Matching a target degree of spin polarisation near the Fermi level within crystals of space group R3

Which of 9 crystals of space group R3 reaches a degree of spin polarisation near the Fermi level of 87 % within 3 %? We answer this by calculating each candidate in turn with r2SCAN in VASP 6.6.1. The structures come from a prior relaxation with PBE.

The following table lists the mean atomic mass, known beforehand for every candidate.

```
candidate   mean atomic mass (u)
MnSnS3                        54
Nb3CoAgMo3                    92
TaV2MoSe6                     85
VAl2BiO6                      41
TiGa3O6                       35
Mn3CrGe4                      63
TiAl3O6                       22
FeNi2TeO6                     40
TiIn3O6                       49
```

Earlier work on crystals of space group R3 shows the degree of spin polarisation near the Fermi level mostly falling as the mean atomic mass rises, so candidates with a higher mean atomic mass are expected to have a lower degree of spin polarisation near the Fermi level. For MnSnS3, the first candidate, we obtain a degree of spin polarisation near the Fermi level of 34 %. Too low. The next candidate, TiAl3O6, has a lower mean atomic mass (22 u) and yields 100 %. A linear estimate from the last two results suggests a mean atomic mass of about 28 u. Among those left, TiGa3O6 is nearest, at 35 u. Its result is 97 %. The result exceeds the target. We therefore pick FeNi2TeO6, whose mean atomic mass is higher at 40 u, and obtain 76 %. The search rule, applied to the results so far, puts the mean atomic mass of the wanted crystal between 35 u and 40 u. No remaining candidate has a mean atomic mass in that window, so the screening stops here. The nearest value comes from TiGa3O6, with 97 %.